I look for the biaxial strain in the (001) plane at which the volume per atom of Pb2SO5 (C2/m) comes to 16.0 Å³, within 0.1 Å³, using PET-OMAD-S in UPET. I can give results for -1, 0, +1 and +2 % only, since these are the settings at which runs are possible.

My first run is at 0 % and yields 15.5 Å³.

Because stretching a crystal usually gives it more volume and the current value is too low, the next setting to try is +2 %. It gives 15.9 Å³.

It meets the target of 16.0 Å³ within the tolerance, so I made no further runs.